Finding the strain along [0001] under uniaxial stress that gives Ga3In5Se6S2 (P3m1) the wanted band gap

The target is a band gap of 0.42 eV for Ga3In5Se6S2 (P3m1), within 0.01 eV, and the setting to be found is the strain along [0001] under uniaxial stress. All runs use PBE+D3(BJ) in GPAW 26.7.0. Calculations can be run only at the following settings: -1.6, -0.8, 0, +0.8 and +1.6 %.

Starting at 0 %, the calculation gives 0.53 eV. The value is too high, and a single run does not indicate the direction. A second run at -0.8 % therefore follows, and it gives 0.48 eV. The straight line through the last two points crosses the target at about -1.76 %. Running at -1.6 %, the closest available setting, gives 0.42 eV. That result is close enough to 0.42 eV, and the search stops.